Goal: a density of 5.369 g/cm³ for Ga2InAs3 (Imm2), within 0.005 g/cm³, by adjusting the biaxial strain in the (010) plane. All runs use GFN1-xTB in tblite 0.8.0. The workflow only runs at a fixed set of settings, so I can choose among -0.5, 0, +0.5 and +1 % and no other values.

The first run, at +0.5 %, gives 5.400 g/cm³.
The value so far is too high. Since stretching a crystal usually lowers its density, I moved to +1 %, which gave 5.367 g/cm³.
The search is complete after two runs, as the result falls within the tolerance.
Exactly 5.369 g/cm³ would lie at about +0.970 %, interpolated between the runs.